**Which biaxial strain in the (0001) plane gives Mo2TeSe3 (P3m1) the mean nearest-neighbour distance we want?**

At which biaxial strain in the (0001) plane does the mean nearest-neighbour distance of Mo2TeSe3 (P3m1) reach 2.521 Å, to within 0.001 Å? Calculations with PET-OMAD-S+D3(BJ) in UPET can answer that. Runs are possible at -3, -2, -1 and 0 %, and at no other settings.

The search opens at 0 %, with a result of 2.537 Å.

The result so far is too high, and physics points the way: stretching a crystal usually moves its atoms apart. Moving accordingly to −2 % gives 2.526 Å.

The last two points, joined by a straight line, suggest about −2.9 %. Taking the nearest setting, −3 %, the result is 2.521 Å.

That is within the tolerance, so the search ends after three runs.

The table below lists every run described above, in the order in which it was made.

| strain (%) | mean nearest-neighbour distance (Å) |
|---|---|
| 0 | 2.537 |
| −2 | 2.526 |
| −3 | 2.521 |